We want the share of Sb replaced by Au at which the density of states near the Fermi level of Sb (R-3m) comes to 0.410 states/eV per atom, give or take 0.010 states/eV per atom, and we are finding it with AM05 in VASP 6.6.1. The crystal structures were relaxed beforehand with r2SCAN. We can carry out the calculations at 0, 1.85, 3.12 and 6.25 %, and at no other settings.

We started at 0 % and got 0.175 states/eV per atom. A value that is too low from the very end of the range narrows things down to one side. Our next run therefore used 3.12 %, and it returned 0.309 states/eV per atom. From the last two points, a straight line hits the target at roughly 5.5 %. The closest setting on offer is 6.25 %, with a result of 0.415 states/eV per atom. We are now within the tolerance of the target, so no further runs are needed. In total the search took three runs.